Selection from crystals that contain strontium by formation energy

The aim is to find, among 10 crystals that contain strontium, one with a formation energy of −3.0052 eV/atom, within 0.0900 eV/atom. Candidates are calculated one by one with WC in SIESTA. Candidates and their volume per atom, from prior calculations:

\begin{tabular}{lrr}
\hline
candidate & structure & volume per atom (Å³) \\
\hline
SrZr2SnO6 & Cmmm & 13.749 \\
Sr2SiO4 & I4/mmm & 12.006 \\
SrO & rock salt & 16.896 \\
SrMn4O8 & R-3m & 12.423 \\
BaSrTiVO6 & Pmmm & 11.929 \\
Sr2MgB2Se6 & C2/m & 24.278 \\
Sr2TiVO6 & P4/mmm & 11.532 \\
BaSrTiSnO6 & F-43m & 13.105 \\
Sr3TiNb2O9 & P-3m1 & 12.651 \\
SrLi4N2 & I4\_1/amd & 14.071 \\
\hline
\end{tabular}

The choice follows a trend seen in earlier results for crystals that contain strontium: where the volume per atom is larger, the formation energy is mostly higher. Run 1 is SrZr2SnO6. Its formation energy is −3.0976 eV/atom. To bring the value up, SrO is taken next, with a larger volume per atom of 16.896 Å³. It gives −2.9800 eV/atom. This is the crystal that was looked for, after two runs.